Question: at which biaxial strain in the (0001) plane does the minimum direct gap of MoTeSe (P-3m1) reach 1.11 eV, within 0.01 eV? Calculations with PBE+D3(BJ) in VASP are used to answer it. Only the following settings can be checked: 0, +1, +2 and +3 %.

At 0 %, the starting point, the result is 1.28 eV.

Run one was made at the end of the range and returned too high a value. That leaves settings on one side only. +2 % comes next and gives 1.11 eV.

That is within tolerance of the target, so the search stops here.